Question: at which biaxial strain in the (001) plane does the density of Cs2HgGeBr6 (P4/mmm) reach 5.13 g/cm³, within 0.01 g/cm³? I answer it with PBEsol calculations in VASP. I can only run the calculations at -3, -2, -1 and 0 %.

At 0 % the first run gives 5.07 g/cm³.

The value so far is too low. Since stretching a crystal usually lowers its density, I moved to -1 %, which gives 5.13 g/cm³. This is close enough to 5.13 g/cm³, and the search ends.